Which of 16 crystals that contain rhenium has a density of states near the Fermi level of 0.903 states/eV per atom, within 0.040 states/eV per atom? Calculations with PBEsol in GPAW are run for one candidate at a time. Before these calculations, all structures had been relaxed with PBE.

The mean atomic mass of each candidate needs no new calculation. It is given in the table below.

```
candidate           mean atomic mass (u)
ReMo (Cmm2)                       141.08
FeRe2SnC (P4/mmm)                 111.80
NiReP (P-62m)                      91.96
ReMoO6 (P4/mmm)                    47.27
TiTaRe2 (P2/m)                    150.31
AgRe (Cmmm)                       147.04
BaSrMgReO6 (F-43m)                 53.15
NbReSi (P-62m)                    102.40
Sr2ZnReO6 (Fm-3m)                  52.28
Sr2MgReO6 (Fm-3m)                  48.17
Rh3Re (P6_3/mmc)                  123.74
PdReAs (P-62m)                    122.52
RuRe (P-3m1)                      143.64
GaNiPtRe (F-43m)                  127.43
ReWO6 (P4/mmm)                     58.26
CrRe2 (P-3m1)                     141.47
```

Earlier results for crystals that contain rhenium show that a higher mean atomic mass mostly goes with a higher density of states near the Fermi level. This trend guides the choice of candidates. NiReP is calculated first. The result is 0.545 states/eV per atom. Since the result is too low, a candidate with a higher mean atomic mass is chosen. ReMo has a mean atomic mass of 141.08 u and gives 0.928 states/eV per atom. This is the crystal that was looked for. No further candidate needs to be examined.